The question is at which biaxial strain in the (11-20) plane the in-plane stress of InAs (wurtzite) reaches -2.75 GPa, within 0.30 GPa. Calculations with LDA in VASP answer it. Calculations are available only at -2.4, -1.2, +1.2 and +2.4 %, so the answer must be chosen from these settings.

In the first run, at +1.2 %, the value obtained is 1.28 GPa.

Because more stretching needs more tensile stress, a value that is too high calls for a move to -2.4 %. That setting gives -2.57 GPa.

This meets the target of -2.75 GPa within the tolerance, and no further runs are needed.